# Searching crystals of space group Cmcm for a given Debye temperature

Which of 11 crystals of space group Cmcm has a Debye temperature of 143.5 K, within 10.0 K? The Debye temperature is calculated for one candidate at a time, with PET-OMat-S in UPET 0.3.1.

The known values of the mean atomic mass for all candidates are as follows.

| candidate | mean atomic mass (u) |
|---|---|
| Ti3Co2Si3 | 43.22 |
| K4Bi3 | 111.90 |
| FeAsO4 | 32.46 |
| LaSi6 | 43.92 |
| MgCdCuO3 | 41.38 |
| ScRe2SiC | 91.49 |
| Li2In | 42.90 |
| Fe2Ni | 56.79 |
| TaFeO4 | 50.13 |
| AlCoRu | 62.33 |
| NiAgAu2Sn2 | 132.99 |

The choice here is guided by earlier results for crystals of space group Cmcm: a higher mean atomic mass mostly comes with a lower Debye temperature. The first candidate is TaFeO4, and its Debye temperature comes out as 371.8 K. Too high. A higher mean atomic mass should help, so ScRe2SiC (91.49 u) comes next and yields 326.9 K. To bring the value down, the search moves to a higher mean atomic mass. With 132.99 u, NiAgAu2Sn2 is chosen, and it gives 149.1 K. This crystal meets the target within the tolerance, which ends the search after three runs.